The question here is which biaxial strain in the (111) plane gives InTe (rock salt) a density of 6.730 g/cm³, within 0.010 g/cm³. We calculate the density with r2SCAN, using the unnamed plane-wave code. Only the settings -3, -2, -1 and 0 % are open to us for calculations.

The search starts at 0 %, where the result is 6.660 g/cm³. So far the result is too low. We know that stretching a crystal usually lowers its density. This points to -1 %, which yields 6.724 g/cm³. The search stops here, with two runs in total, because this value matches 6.730 g/cm³ closely enough.